The biaxial strain in the (001) plane needed for a chosen in-plane stress in Fe4Co2NiPt (C2/m)

Target: an in-plane stress of -3.171 GPa for Fe4Co2NiPt (C2/m), with a tolerance of 0.600 GPa. We vary the biaxial strain in the (001) plane and calculate each case with EAM in LAMMPS. The available runs are at -2, -1, +1 and +2 % only.

The first calculation is at -2 %, and it gives -7.253 GPa. The value so far is too low. Since more stretching needs more tensile stress, the next setting to try is -1 %, and it gives -3.340 GPa. That lands within the tolerance around the target -3.171 GPa, and we stop.